Our aim is a density of 5.32 g/cm³ for HfTiN2Cl2 (P2_1/m), within 0.05 g/cm³. The setting to vary is the share of Cl replaced by Br, and each run is an optB88-vdW calculation in CP2K. Runs can be done at 0, 25, 50, 75 and 100 %, but not at any setting in between or beyond.

At 25 %, the first result is 5.18 g/cm³.

We are below the target, and with only one run we cannot say which way to go. Trying 50 % gives 5.41 g/cm³. We stop here without a hit. The results for 25 % and 50 % bracket 5.32 g/cm³, and no setting lies between these two. Neither is within the tolerance. The closer one is 50 %, giving 5.41 g/cm³, and a straight-line estimate puts the target at about 40 %.